The aim here is to find the share of Ca replaced by La at which Ca (fcc) has a longitudinal speed of sound of 2.063 km/s, within 0.100 km/s. The longitudinal speed of sound was calculated with PET-OMAD-S in UPET 0.3.1. The setting can take only the values 0, 50, 75 and 100 %, and no other values were available for the calculations.

At 0 %, the first calculation yields 4.186 km/s.
Because the first run was made at an extreme setting and its value came out too high, the search can move in one direction only. With 75 %, the result is 2.510 km/s.
A straight line through the last two runs reaches the target at about 95 %. The nearest available setting is 100 %, which gives 2.094 km/s.
This value is close enough to the target of 2.063 km/s, and no further runs are needed.

For reference, every run discussed so far is collected in the following table in the order it was made.

```
share replaced (%),longitudinal speed of sound (km/s)
0,4.186
75,2.510
100,2.094
```